Calculations with PET-OMat-S in UPET are used to find a suitable biaxial strain in the (0001) plane for Nb2AlC (P6_3/mmc). The target is a density of 6.194 g/cm³. The tolerance is 0.010 g/cm³. Runs are possible only at the following settings: -1.5, -0.75, 0, +0.75 and +1.5 %.

Run one uses 0 %. It yields 6.298 g/cm³.

The current value is too high. It is known that stretching a crystal usually lowers its density. The search therefore moves to +1.5 %, which gives 6.198 g/cm³. The result is close enough to the target. The search finishes after two runs.